At which biaxial strain in the (001) plane does BAs (zinc blende) attain a density of 5.282 g/cm³, within 0.020 g/cm³? GFN1-xTB calculations in tblite 0.8.0 address this. Within this study, simulations are restricted to -2.4, -1.2, 0, +1.2 and +2.4 %.

Initially, at -1.2 %, the value is 5.543 g/cm³. Physical reasoning sets the next step: stretching a crystal usually lowers its density. As the value is too high, the search continues at +1.2 % and obtains 5.362 g/cm³. Linear estimation from the last two points suggests about +2.3 %, so +2.4 % is run next, yielding 5.276 g/cm³. This value is within the tolerance, and the search stops here after three runs.